Screening of crystals of space group P6_3/mmc for a target effective electron mass

It is to be found which of 9 crystals of space group P6_3/mmc reaches an effective electron mass of 0.64 mₑ to within 0.02 mₑ. For this, r2SCAN+D3(BJ) calculations in VASP 6.6.1 are run on one candidate at a time.

Values of minimum direct gap from earlier calculations are given below for each candidate.

| candidate | minimum direct gap (eV) |
|---|---|
| PF5 | 8.5 |
| GaInS3 | 0.4 |
| GaS | 2.3 |
| InSe | 0.9 |
| WS2 | 1.9 |
| MoSe2 | 1.5 |
| AsF5 | 5.7 |
| InS | 1.3 |
| InTe | 0.8 |

Among crystals of space group P6_3/mmc, a larger minimum direct gap has mostly been found together with a larger effective electron mass in earlier results. The choice of the next candidate is guided by this. A first calculation was made for WS2, giving 0.53 mₑ. The value is too low. The search moves to a larger minimum direct gap. For GaS, with 2.3 eV, the result is 0.56 mₑ. Since the result was too low, AsF5 was chosen next for its larger minimum direct gap of 5.7 eV. A value of 0.82 mₑ was obtained. The search has been concluded without a match. On the basis of the results obtained so far and the rule used to guide the search, the wanted crystal is expected to have a minimum direct gap between 2.3 eV and 5.7 eV, but none of the untried candidates falls in that range. The closest result, 0.56 mₑ, was obtained for GaS.